To find the biaxial strain in the (0001) plane at which AlInO3 (R3) has a minimum direct gap of 4.07 eV (within 0.02 eV), I did a series of HSE06@PBE runs with GPAW 26.7.0. These calculations start from structures relaxed earlier with PBEsol. The calculations can only be run at 0, +0.75, +1.5 and +2.25 %.

I started at +1.5 %, which gave 3.93 eV. Since the result is below the target and one run says nothing about the direction, I ran a second calculation at +2.25 %, which came to 3.77 eV. A straight line through the last two runs reaches the target at about +0.84 %. The nearest available setting is +0.75 %, which gave 4.08 eV. That falls within the tolerance, so no further runs were needed.